The biaxial strain in the (010) plane at which the density of Al4SbAsP2 (Pmm2) reaches 3.51 g/cm³, within 0.01 g/cm³, was determined from GFN1-xTB calculations performed with tblite 0.8.0. Runs can be performed only at the settings -3, -2, -1 and 0 %, and no intermediate values are accessible.

The search was started at 0 %, where 3.43 g/cm³ was found. The value obtained so far was too low. Since stretching a crystal usually lowers its density, the search moved to -2 %, which gave 3.51 g/cm³. With this value, the target is reproduced within the tolerance, and the search was terminated.